# Target Poisson's ratio for ZnTe (zinc blende): search over strain along [111] under uniaxial stress

The strain along [111] under uniaxial stress is sought at which ZnTe (zinc blende) has a Poisson's ratio of 0.2942, to within 0.0008. The Poisson's ratio is calculated with PBEsol using Quantum ESPRESSO. Calculations are available only at the following settings: 0, +1, +2 and +3 %.

A first calculation at 0 % gives 0.2991. The first run used the extreme setting at one end of the available range, and its value was already too high. Only settings on one side of it could therefore bring the value down, and the next run used +2 %, which gave 0.2892.

A straight line through the last two runs reaches the target at about +1.0 %. The nearest available setting is +1 %, which gives 0.2938. The deviation from the target is within the tolerance. The search therefore ends.